## Finding a given mean nearest-neighbour distance among crystals of space group P-6m2 that contain selenium

The question is which of 11 crystals of space group P-6m2 that contain selenium has a mean nearest-neighbour distance of 2.627 Å, within 0.010 Å. The mean nearest-neighbour distance is calculated with PET-MAD-S 1.6+D3(BJ) in UPET 0.3.1, one candidate at a time.

Each candidate's mean atomic mass is known beforehand and listed here.

| candidate | mean atomic mass (u) |
|---|---|
| WSeS | 98.3 |
| Ga2SeS | 62.6 |
| Y4As2Se3 | 82.5 |
| GaTlTeSe | 120.2 |
| WMoSe4 | 99.3 |
| Ga2TeSe | 86.5 |
| Mo2Se3S | 76.8 |
| MoTeSe | 100.8 |
| In4Se3S | 91.0 |
| GaInSeS | 73.9 |
| La2Se2S | 93.6 |

Earlier results for crystals of space group P-6m2 that contain selenium point to a rule that holds for most of them: a higher mean atomic mass goes with a larger mean nearest-neighbour distance. The candidates were picked on that basis. For WMoSe4, the first candidate, the result is 2.527 Å. The value is too low, so a higher mean atomic mass is needed. MoTeSe, at 100.8 u, gives 2.624 Å. That meets the target of 2.627 Å, and the search stops after two runs.